The goal is a lattice parameter a of 4.89 Å for ZrTi2 (P-6m2), give or take 0.01 Å. The question is what share of Ti replaced by Nb gets there. We use r2SCAN calculations in VASP 6.6.1 to find out. Runs were possible at a fixed set of settings only. These were 0, 25, 50, 75 and 100 %.

A first calculation at 25 % gives 4.78 Å. This falls short of the target. A single run cannot show the trend, so we test 0 %. It gives 4.73 Å.

A straight line through the last two runs hits the target at about 80 %. The nearest available setting is 75 %. It gives 4.89 Å. That is within the tolerance, and the search ends.

Here are all the runs from this search, in the order they were carried out.

```
share replaced (%)  a (Å)
25                   4.78
0                    4.73
75                   4.89
```